At which share of N replaced by C does the mean nearest-neighbour distance of Ta2N (P-31m) reach 2.1614 Å, within 0.0008 Å? We answer this with PET-MAD-S 1.6 calculations in UPET 0.3.1. We can run the calculation at 0, 33.3, 66.7 and 100 %, but not at any other setting.

At 66.7 %, the first result is 2.1630 Å.

The first value is too high, and one point gives no direction. The run at 100 % returns 2.1728 Å.

Since the last step moved away from the target, we try 33.3 % on the other side. The result is 2.1611 Å.

This is within the tolerance, so the search stops here.

The runs suggest that exactly 2.1614 Å corresponds to about 38.6 %.